For Ga2SbAs (R3m), the question is what strain along [0001] under uniaxial stress gives a transverse strain of 0.48 %, within 0.07 %. Runs at different settings were calculated in VASP with r2SCAN. Only a fixed set of settings is available for the runs, namely -3, -1.5, +1.5 and +3 %.

At +1.5 %, the first calculation gives −0.27 %. Because a crystal that is stretched in one direction usually shrinks across it, and the value at this point is too low, it makes sense to move to −1.5 %. This run gave 0.30 %. From the last two runs, a straight line would reach the target near −2.4 %. Since the nearest available setting is −3 %, the next run uses it and gives 0.63 %. In the end, no setting meets the tolerance. The target of 0.48 % is bracketed by the neighbouring settings −3 % and −1.5 %, of which −3 % is closer, giving 0.63 %. If the result changes linearly between them, the target would be reached at about −2.3 %.

The following table gathers every run from this section, listed in the order they were made.

| strain (%) | transverse strain (%) |
|---|---|
| 1.5 | −0.27 |
| −1.5 | 0.30 |
| −3 | 0.63 |